The task is to find, among 11 crystals that contain indium, a crystal with a minimum direct gap of 1.4 eV within 0.1 eV. We use PBEsol in VASP and treat the candidates one by one. We know the mean atomic mass of all candidates in advance, as the table below shows.

```
candidate	structure	mean atomic mass (u)
YGa2InN4	P-42m	50
Al3InAs3N	Cm	54
Y2ScInN4	R-3m	49
CsRbInAgCl6	F-43m	65
AlIn3As4	P-43m	84
Al2GaInBN5	R3m	32
Y3InN4	Cmmm	55
Sc2GaInN4	C2/m	41
InBN2	Pmn2_1	38
AlIn2As3	Cm	80
Rb2KInF6	Fm-3m	44
```

The choice of the next candidate follows a trend seen in earlier results for crystals that contain indium: a higher mean atomic mass mostly comes with a smaller minimum direct gap. We take CsRbInAgCl6 first and obtain a minimum direct gap of 0.8 eV. Since the result falls short of the target, the next candidate has a lower mean atomic mass. We take Y3InN4 (55 u) and find 0.8 eV. The value lies below the target. We therefore choose Y2ScInN4, with a lower mean atomic mass of 49 u, and obtain 1.4 eV. This is the crystal the search looks for, and the search ends after three runs.